With PBEsol in Quantum ESPRESSO 7.5, the minimum optical phonon frequency of 13 crystals with the Heusler structure is calculated in turn to find one within 6.00 cm⁻¹ of 37.34 cm⁻¹. The table lists the bulk modulus of each candidate from earlier calculations.

```
candidate,bulk modulus (GPa)
Cs2HgSe,16.4
ZrInNi2,157.4
Li2AgAu,60.7
TaNi2Pb,184.5
YAlAg2,95.6
ScGaPd2,147.9
LiAl2Pd,114.0
Cs2HgS,18.3
HfInAg2,125.1
TaGaRu2,266.4
ScInNi2,135.6
ZrInAu2,143.5
NbWMo2,267.9
```

In earlier results for crystals with the Heusler structure, bulk modulus and minimum optical phonon frequency mostly rise together, a higher bulk modulus coming with a higher minimum optical phonon frequency. The next candidate is chosen accordingly.

1. The search starts with YAlAg2: 91.57 cm⁻¹.
2. The value is too high, so Cs2HgSe is tried next for its lower bulk modulus of 16.4 GPa. It gives 38.44 cm⁻¹.

This is the crystal that was looked for, and the search ends.